The search covers 12 crystals that contain gallium, looking for a formation energy of -0.30 eV/atom give or take 0.02 eV/atom. Each candidate is calculated in turn, with PET-OMat-S in UPET. The mean nearest-neighbour distance of every candidate is already known from earlier calculations. The values are these.

```
candidate      structure  mean nearest-neighbour distance (Å)
Nb8GaNi2Si          P422                               2.5859
Cr4GaInC2          P-6m2                               2.1743
AlGaBiAs      I2_12_12_1                               2.5757
GaIn3AsP3           Pmm2                               2.5330
AlGa4SbAs4          Imm2                               2.5172
ScGa2N3             Immm                               2.1308
Al2Ga2SbAsP2         P-4                               2.4388
MnGa6               Cmcm                               2.5431
Sc3GaN4             Pmmm                               2.2136
AlGa2BP4             R3m                               2.2214
Ga2GeTe4           I-4m2                               2.7517
GaAlAs2             P3m1                               2.4837
```

Earlier results suggest a rule for crystals that contain gallium. Those with a larger mean nearest-neighbour distance mostly show a higher formation energy, and the next candidate is picked accordingly.

GaAlAs2 is calculated first and gives -0.40 eV/atom.

The result falls short. Choosing a larger mean nearest-neighbour distance leads to GaIn3AsP3 (2.5330 Å), which gives -0.25 eV/atom.

Linear estimate from the last two results: a mean nearest-neighbour distance of about 2.5166 Å. The closest remaining candidate is AlGa4SbAs4, at 2.5172 Å. It gives -0.31 eV/atom.

This is the crystal that was looked for, so the search ends here.